This memo describes a search among 9 crystals of space group Pm for one with a band gap of 1.63 eV, within 0.06 eV. Candidates are calculated one by one with PBE+D3(BJ) in GPAW. Structural relaxation was carried out in advance with PBEsol, not with the method used for the values reported here.

The mean atomic masses of the candidates are known beforehand and are tabulated below.

```json
[
  {"candidate": "AlGaIn2SeS3", "mean atomic mass (u)": 62.7},
  {"candidate": "Al5GaP6", "mean atomic mass (u)": 32.5},
  {"candidate": "GaIn5Sb6", "mean atomic mass (u)": 114.5},
  {"candidate": "Al2Ga2SbAsP2", "mean atomic mass (u)": 56.5},
  {"candidate": "AlGaIn6As8", "mean atomic mass (u)": 86.6},
  {"candidate": "Al3GaO6", "mean atomic mass (u)": 24.7},
  {"candidate": "AlGa5As3P3", "mean atomic mass (u)": 57.8},
  {"candidate": "AlGa5As3P2N", "mean atomic mass (u)": 56.4},
  {"candidate": "Al5Ga3In2Sb10", "mean atomic mass (u)": 89.6}
]
```

Previous results for crystals of space group Pm suggest that a higher mean atomic mass is mostly accompanied by a smaller band gap. The next candidate is chosen on this basis. The first candidate is AlGa5As3P2N, whose band gap comes out as 0.00 eV. To raise the result, the next crystal has a lower mean atomic mass: Al3GaO6, at 24.7 u. Its calculation gives 3.39 eV. From a straight line through the previous two results, the target should lie at a mean atomic mass of about 41.2 u. The nearest remaining crystal, Al5GaP6 at 32.5 u, gives 1.59 eV. This crystal matches the target of 1.63 eV within the tolerance. The search ends after three runs.